Target: an effective hole mass of 0.180 mₑ within 0.030 mₑ, among 8 crystals of three elements. Each candidate was calculated individually with revTPSS using VASP. Prior to these calculations, the crystal structures were relaxed with PBEsol. The table below lists the band gap of each candidate as known from earlier calculations.

| candidate | structure | band gap (eV) |
|---|---|---|
| ScH2F | P4/mmm | 2.77 |
| ZrSiC2 | P3m1 | 0.57 |
| PbTiO3 | P4mm | 1.71 |
| TaNbN2 | Imm2 | 0.40 |
| CsCu2Cl3 | Cmcm | 2.11 |
| YAlN2 | C2/m | 1.90 |
| AlIn2P3 | Imm2 | 1.52 |
| ZnGeP2 | I-42d | 1.19 |

The choice of candidates relied on earlier results for crystals of three elements, in which the effective hole mass is mostly larger where the band gap is larger. Starting with YAlN2, the effective hole mass comes out as 0.940 mₑ. To lower the result, a candidate with a smaller band gap was selected: AlIn2P3, with 1.52 eV. It gives 0.247 mₑ. The result is too high. The next candidate, ZnGeP2, has a smaller band gap (1.19 eV) and gives 0.198 mₑ. ZnGeP2 yields 0.198 mₑ and thus reaches the target of 0.180 mₑ after three runs.